KNi2Se2 (I4/mmm): finding the biaxial strain in the (001) plane that gives the wanted mean nearest-neighbour distance

We want the mean nearest-neighbour distance of KNi2Se2 (I4/mmm) to be 2.5485 Å, give or take 0.0005 Å. The setting we change is the biaxial strain in the (001) plane. Each run is a PBEsol calculation in VASP. The calculations can be done at 0, +0.8, +1.6 and +2.4 %. No other settings are available.

We start at 0 %. The result is 2.5418 Å. The last value was too low. Since stretching a crystal usually moves its atoms apart, the right move is toward +1.6 %. The result there is 2.5488 Å. That falls within the tolerance. We are done after two runs. An interpolation between the runs puts exactly 2.5485 Å at roughly +1.531 %.